Finding the biaxial strain in the (001) plane at which Na2Li3F5 (I4/mmm) reached a chosen in-plane stress

We searched for the biaxial strain in the (001) plane at which Na2Li3F5 (I4/mmm) had an in-plane stress of 2.6 GPa, allowing a deviation of 0.3 GPa. All runs used PBE in CP2K. We restricted ourselves to -3, -1.5, +1.5 and +3 %, because no calculations could be carried out at any other setting.

We started at −3 % and got −3.9 GPa. At this point the value was too low. We knew that more stretching needs more tensile stress, so we chose +1.5 % as the next setting, on the side that this pointed to. It gave 1.4 GPa.

A linear estimate from the last two runs put the target near +2.5 %. We used +3 %, the closest setting we could take, and obtained 2.6 GPa. That result fell within the tolerance of the target, and we ended the search after three runs.